**Tuning the minimum direct gap of TiOF2 (P4/mmm) by changing the pressure**

We searched for the pressure at which TiOF2 (P4/mmm) had a minimum direct gap of 3.880 eV, allowing a deviation of 0.005 eV. All runs used HSE06 in VASP. All structures had been relaxed with LDA before we ran the calculations described here. We restricted ourselves to 0, 1.5, 3, 4.5 and 6 GPa, because no calculations could be carried out at any other setting.

We began with a run at 0 GPa, which gave 3.800 eV.

We had started at one end of the range, and the result there was already too low. Because no setting lay further out on that side, the search could only continue in the other direction. The next run used 1.5 GPa and returned 3.829 eV.

The last two runs defined a straight line, which met the target at about 4.1 GPa. We chose 4.5 GPa as the nearest setting, and it gave 3.881 eV.

The value lay within the tolerance, and the search was complete after three runs.

To review the procedure, the table below shows every run in the order in which it was performed.

\begin{tabular}{lr}
\hline
pressure (GPa) & minimum direct gap (eV) \\
\hline
0 & 3.800 \\
1.5 & 3.829 \\
4.5 & 3.881 \\
\hline
\end{tabular}